Screening crystals of the WC type for a given maximum zone-centre phonon frequency without LO shift

Among 10 crystals of the WC type, one is sought whose maximum zone-centre phonon frequency without LO shift equals 201.2 cm⁻¹ within 7.0 cm⁻¹. Each candidate is calculated in turn with PBEsol in SIESTA.

From earlier calculations, the mean nearest-neighbour distance is known for every candidate. The values are shown below.

```
candidate	mean nearest-neighbour distance (Å)
HfSe	2.7085
AlAg	2.7749
CdPd	2.7924
HfTe	2.8842
HfS	2.5836
TiS	2.4571
InPd	2.7755
ZrHf	3.1295
AgRu	2.7051
CdPb	3.2905
```

Among crystals of the WC type, a larger mean nearest-neighbour distance has mostly gone with a lower maximum zone-centre phonon frequency without LO shift in earlier results, and the search makes use of this.

The first calculation is made for ZrHf and yields 138.7 cm⁻¹.

The value falls short of the target. The next choice is HfTe, which has a smaller mean nearest-neighbour distance of 2.8842 Å, and the calculation gives 183.2 cm⁻¹.

A straight line fitted to the previous two results reaches the target at a mean nearest-neighbour distance of about 2.7850 Å. Of those not yet calculated, CdPd (2.7924 Å) comes nearest and yields 205.7 cm⁻¹.

That result is within the tolerance, so this is the crystal that was sought.